The question here is at which share of Li replaced by Cs the bulk modulus of LiBr (rock salt) reaches 14.05 GPa, within 0.50 GPa, and we answer it with PBEsol calculations in VASP. Keep in mind, though, that runs are possible at 0, 25, 50, 75 and 100 % and nowhere in between.

Our opening run at 25 % yields 18.76 GPa. We're too high, and we need a second point to see the trend, so we run at 0 %. The result is 29.01 GPa. Since the value moved away from the target, we go to the other side, at 50 %, and the result is 15.46 GPa. The last step helped but fell short, so the next run is at 75 %, further along. It gives 13.81 GPa. That is within the tolerance of the target, so the search stops here. Between the runs, an interpolation puts the exact value of 14.05 GPa at about 71.4 %.